Required biaxial strain in the (11-20) plane for a given volume per atom of SiO2 (P6_222)

For SiO2 (P6_222) I looked for the biaxial strain in the (11-20) plane that gives a volume per atom of 13.640 Å³, accepting a deviation of up to 0.030 Å³. The calculations were done with PET-OMAD-S in UPET. Only the following settings can be run: -3, -1.5, 0 and +1.5 %.

At 0 % the result is 13.857 Å³. The value so far is too high. Since stretching a crystal usually gives it more volume, I moved to -3 %, which gave 13.458 Å³. A straight line through the last two runs reaches the target at about -1.6 %. The nearest available setting is -1.5 %, which gives 13.658 Å³. That meets the target within tolerance. I ended the search after three runs.